This search varies the share of P replaced by As for Ga3P2N (Cmc2_1). The target is a volume per atom of 17.02 Å³, give or take 0.07 Å³. The calculations use PBEsol in VASP. Calculations can be done for 0, 25, 50, 75 and 100 % and for no other setting.

At 100 %, the first run yields 18.05 Å³. The first run sat at the edge of the available settings. Its value came out too high. All remaining candidates lie on one side, and 75 % is next. It yields 17.69 Å³. A straight line through the two latest points suggests 28 %. Running at 25 %, as close as the settings allow, gives 16.99 Å³. This is within the tolerance of the target, 17.02 Å³. The search ends here, after three runs.